The aim here is to find at which biaxial strain in the (001) plane the minimum direct gap of Ge2CSO (Cc) comes to 1.905 eV, within 0.009 eV. I answer this with MS2 calculations in VASP 6.6.1. The structures used here had been relaxed with PBE in advance. Calculations can be carried out only at the following settings: -1.5, -0.75, 0, +0.75 and +1.5 %.

The first run, at −1.5 %, gave 2.022 eV. Starting from an extreme setting gave a value that was too high. With every remaining setting on one side, 0 % was tried next, and the result was 1.954 eV.

A straight line through the last two runs reaches the target at about +1.08 %. The nearest available setting is +0.75 %, which gave 1.901 eV. This lies within the tolerance around the target of 1.905 eV, so I ended the search after three runs.